The task is to find the biaxial strain in the (110) plane at which Si (diamond) has a minimum direct gap of 1.29 eV, to within 0.04 eV, using calculations with SCC-DFTB in DFTB+. For this task, the runs have been set up at 0, +1.2, +2.4 and +3.6 % and at no other settings.

Our first run is at +2.4 %, and it comes out at 0.69 eV. Because the result is too low and a single run says nothing about the direction, we add a run at +1.2 %. The result is 0.99 eV. A linear estimate from the last two runs puts the target at roughly 0.0 %. The nearest setting available is 0 %, which gives 1.27 eV. The result is within the accepted tolerance, so we can stop.